# Screening crystals with the cubic perovskite structure that contain oxygen for a given Young's modulus

Sought: a crystal among 9 crystals with the cubic perovskite structure that contain oxygen with a Young's modulus of 260.02 GPa, to within 4.00 GPa. Calculations use SevenNet-l3i5 in SevenNet, one candidate after another. From earlier calculations, the formation energy of every candidate is already known.

| candidate | formation energy (eV/atom) |
|---|---|
| GeSnO3 | -0.92 |
| LaAlO3 | -3.31 |
| ScAlO3 | -2.83 |
| SrTiO3 | -3.14 |
| SrHfO3 | -3.37 |
| HfGeO3 | -2.13 |
| BaRuO3 | -1.71 |
| AlInO3 | -1.85 |
| SrZrO3 | -3.19 |

For crystals with the cubic perovskite structure that contain oxygen, earlier results show that the Young's modulus is mostly lower when the formation energy is higher, so the next candidate is chosen with that in mind. The first calculation, for GeSnO3, gives 173.90 GPa. The value falls short, so the next candidate has a lower formation energy: ScAlO3 (-2.83 eV/atom), giving 286.15 GPa. A linear estimate puts the target near a formation energy of -2.39 eV/atom, so HfGeO3, the nearest remaining at -2.13 eV/atom, comes next. The result is 177.73 GPa. No untried candidate has a formation energy between -2.83 eV/atom and -2.13 eV/atom, which is where the results so far and the search rule put the wanted crystal. The search therefore stops. Its closest result was 286.15 GPa, for ScAlO3.